### Screening crystals of space group P4/mmm for a target minimum optical phonon frequency

Sought is the one among 10 crystals of space group P4/mmm whose minimum optical phonon frequency equals 68.8 cm⁻¹ within 5.0 cm⁻¹. Each candidate is calculated in turn with PBEsol using the unnamed code. The table below lists the bulk modulus of each candidate, taken from earlier calculations.

| candidate | bulk modulus (GPa) |
|---|---|
| HfTiCO | 255 |
| Al6CuW | 120 |
| AlCo2Mo | 236 |
| MgPt2W | 195 |
| ZrHfTi2N4 | 281 |
| TiTaRu2 | 251 |
| TaAl2Rh | 182 |
| Zn2CdCu | 96 |
| MnAl2Ir | 204 |
| Ba6SiGeO2 | 43 |

Since earlier results for crystals of space group P4/mmm show a higher minimum optical phonon frequency mostly where the bulk modulus is higher, the candidates are chosen with this in mind. The search begins with AlCo2Mo, which gives 178.9 cm⁻¹. This is too high, so a crystal with a lower bulk modulus comes next: Zn2CdCu, whose bulk modulus is 96 GPa. It gives 81.7 cm⁻¹. With the value above the target, Ba6SiGeO2 is tried next for its lower bulk modulus of 43 GPa. The result is 14.7 cm⁻¹. Search outcome: the results so far and the rule guiding the search indicate that the wanted crystal should have a bulk modulus between 43 GPa and 96 GPa. None of the untried candidates falls in that range. The closest value found was that of Zn2CdCu, at 81.7 cm⁻¹, after three runs.